Finding a crystal with a given effective electron mass among crystals that contain phosphorus

The target is an effective electron mass of 0.338 mₑ, with a tolerance of 0.009 mₑ, and the candidates are 8 crystals that contain phosphorus. Their effective electron mass is calculated one by one with revPBE in SIESTA. The geometries were taken from an earlier relaxation with PBEsol.

For each candidate, the band gap is already known from earlier calculations. These values are listed below.

```json
[
  {"candidate": "B2SbP (R3m)", "band gap (eV)": 0.4},
  {"candidate": "Ga4In2AsP5 (Cm)", "band gap (eV)": 0.8},
  {"candidate": "Al2GaIn3As3P3 (Cm)", "band gap (eV)": 1.3},
  {"candidate": "GaP (zinc blende)", "band gap (eV)": 1.7},
  {"candidate": "GaInP2 (R3m)", "band gap (eV)": 0.9},
  {"candidate": "AlP (zinc blende)", "band gap (eV)": 1.6},
  {"candidate": "AlInP2 (R3m)", "band gap (eV)": 1.5},
  {"candidate": "Si2P2O (Cmc2_1)", "band gap (eV)": 1.4}
]
```

Among crystals that contain phosphorus, earlier results show that those with a larger band gap mostly also have a larger effective electron mass. This trend guided the choice of candidates.

The first candidate is Ga4In2AsP5, and its effective electron mass comes out as 0.123 mₑ.

Since the result lies below the target, the next candidate should have a larger band gap. This is AlP, with 1.6 eV, and its calculation gives 0.333 mₑ.

This value meets the target within the tolerance, so this crystal is the one being looked for.